Using rVV10 in the unnamed code, we look for the share of Ge replaced by Pb that brings the mean nearest-neighbour distance of Ge3SnTeSe3 (Pm) to 2.85 Å, allowing a tolerance of 0.02 Å. No settings other than 0, 16.7, 50, 83.3 and 100 % were considered in the runs.

The search opens with a run at 50 %, which gives 2.77 Å. That falls short of the target. To learn which way the value moves, a second run is made at 16.7 %, yielding 2.70 Å. From a linear estimate based on the last two runs, the target should lie near 88 %. A run at the nearest available setting, 83.3 %, gives 2.85 Å. The value falls within the tolerance, and the search stops here, having used three runs.